This section finds the share of S replaced by Te at which InBiS3 (R3m) has a density of 5.85 g/cm³, within 0.07 g/cm³. The runs use SCAN+rVV10 in VASP. Values can be obtained at 0, 33.3, 50, 83.3 and 100 %, but not in between.

The first run, at 50 %, gives 6.51 g/cm³. The value is too high. The direction is not yet known. A second run at 83.3 % gives 7.03 g/cm³. A straight line through the last two runs reaches the target at about 8 %. The nearest setting available is 0 %. It gives 5.80 g/cm³. This meets the target of 5.85 g/cm³ within the tolerance. The search is complete.